# Search among crystals that contain carbon for a crystal with a given mean nearest-neighbour distance

Using GPAW 26.7.0 with PBE, I determine which of 11 crystals that contain carbon has a mean nearest-neighbour distance of 1.6331 Å, to within 0.0200 Å, by calculating one candidate after another. The table lists the known mean atomic mass of each candidate.

\begin{tabular}{lrr}
\hline
candidate & structure & mean atomic mass (u) \\
\hline
Hf4CN3 & Pm-3m & 96 \\
TiSi4SnC4 & P3m1 & 33 \\
Ge3SnC4 & Pm & 48 \\
Si3GeC2S2O2 & P1 & 28 \\
Nb2WC3 & P-3m1 & 68 \\
Ti2SiC & Pmmn & 34 \\
Ti4P2C & P-62m & 38 \\
VBC2 & R3m & 21 \\
RbC8 & Fddd & 20 \\
YZnTlC2 & P-4m2 & 77 \\
Ta5NbC6 & Pmmm & 89 \\
\hline
\end{tabular}

Guide for the search: among crystals that contain carbon, earlier results show that a higher mean atomic mass mostly comes with a larger mean nearest-neighbour distance.

My first calculation is for Nb2WC3. It gives 2.2095 Å. The last value is too high. I continue with RbC8, whose mean atomic mass of 20 u is lower, and get 1.6268 Å. This crystal is the one I was looking for, so the search ends here.